Crystals that contain boron and the search for a wanted mean nearest-neighbour distance

This section searches 14 crystals that contain boron for a mean nearest-neighbour distance of 1.55 Å, with a tolerance of 0.02 Å. We compute the mean nearest-neighbour distance of one candidate after another with PBE in Quantum ESPRESSO 7.5.

Each candidate comes with a known mean atomic mass, listed here.

| candidate | mean atomic mass (u) |
|---|---|
| B4PN3 (P-43m) | 14.53 |
| Ni6Si2B (P-62m) | 46.57 |
| AlB2N3 (Cm) | 15.10 |
| AlBN2 (P-6m2) | 16.45 |
| B4SbAsP2 (R3m) | 37.73 |
| TaGaB4 (Pmmm) | 48.99 |
| NiB (Cmcm) | 34.75 |
| Y2In3BN6 (Cm) | 51.43 |
| ScBN2 (R3m) | 20.95 |
| MoB2 (R-3m) | 39.19 |
| BC2N (P222_1) | 12.21 |
| CsRbNa4B2O6 (Pmm2) | 30.57 |
| HfTi2B6 (R-3m) | 37.68 |
| AgBS2 (I-42d) | 45.70 |

Within crystals that contain boron, a crystal with a higher mean atomic mass mostly also has a larger mean nearest-neighbour distance, according to earlier results. The choice of the next candidate rests on this.

The first candidate is MoB2, and its mean nearest-neighbour distance comes out as 1.94 Å. The value lies above the target. We therefore choose B4PN3, with a lower mean atomic mass of 14.53 u, and obtain 1.67 Å. Too high a value calls for a lower mean atomic mass. With 12.21 u, BC2N fits, and its calculation yields 1.55 Å. The crystal therefore satisfies the condition, and the search stops here.